**The strain along [010] under uniaxial stress required for a target band gap of GeSnF8 (C2/m)**

The band gap of GeSnF8 (C2/m) should reach 6.493 eV, within 0.004 eV. The strain along [010] under uniaxial stress needed for this is found from PBE0@PBE calculations in GPAW. Relaxation of the crystal structures was done first, with PBE+D3(BJ). Calculations are available only at the following settings: -1, 0, +1 and +2 %.

The search begins at -1 %, with a result of 6.543 eV.
Because the first setting lay at the limit of the range and the value came out too high, only one side is left to search. The run at 0 % gives 6.517 eV.
Drawing a straight line through the last two results puts the target near +0.9 %. At +1 %, the nearest setting, the value is 6.491 eV.
With this value inside the tolerance, the search is complete after three runs.

The following table gives every run in order of execution.

| strain (%) | band gap (eV) |
|---|---|
| -1 | 6.543 |
| 0 | 6.517 |
| 1 | 6.491 |